The question here: at what strain along [11-20] under uniaxial stress does the density of TaWSe2S2 (P-6m2) reach 8.367 g/cm³, within 0.006 g/cm³? We answer it with PBE+D3(BJ) calculations in VASP 6.6.1. Only the settings -0.8, 0, +0.8 and +1.6 % can actually be computed here.

We start at 0 % and get 8.408 g/cm³. The current value is too high. From physics, stretching a crystal usually lowers its density, so the search moves on to +1.6 %. The result is 8.327 g/cm³. A straight line through the last two runs reaches the target at about +0.81 %. The nearest available setting is +0.8 %, and it gives 8.365 g/cm³. That is within the tolerance, so the search ends here after three runs.